### How to set the strain along [11-20] under uniaxial stress so that CoCu (WC type) reaches a chosen volume per atom

To find the strain along [11-20] under uniaxial stress that brings the volume per atom of CoCu (WC type) to 10.82 Å³ (within 0.01 Å³), I ran a series of PBEsol calculations with Quantum ESPRESSO. The settings available are -1, 0, +1 and +2 %. No other values can be run.

A first calculation at 0 % comes out at 10.86 Å³.

The value so far is too high. Since stretching a crystal usually gives it more volume, the next setting to try is −1 %, and that gives 10.82 Å³. That meets the target within the tolerance, and the search ends here.